## Search over biaxial strain in the (010) plane for a target band gap in MgZn2CdO4 (Pm)

At which biaxial strain in the (010) plane does the band gap of MgZn2CdO4 (Pm) come to 0.802 eV, within 0.007 eV? PBEsol calculations in GPAW were used to find out. Only the settings -1, 0, +1 and +2 % were available for runs.

The search started at 0 %, which gave 0.759 eV. The result fell short of the target, and a single run did not show which way to go. A second run at -1 % gave 0.804 eV. This satisfied the target value, 0.802 eV, within the tolerance. The search was stopped after two runs.